Using PET-OMat-S in UPET 0.3.1, we search for the pressure that brings the lattice parameter b of ZrHfNb2Si4 (Pmmm) to 4.69 Å, accepting any result within 0.01 Å. The setup allows runs at 0, 3, 6 and 9 GPa only, and nothing in between.

Our first calculation was done at 0 GPa. It gives 4.80 Å.

Our current value was too high. Physics helps here: pressure usually shortens the lattice parameters. That fixes the side of the next setting, 6 GPa, and the run there gave 4.69 Å.

The value is within the tolerance, and we stopped the search at this point, after two runs in total.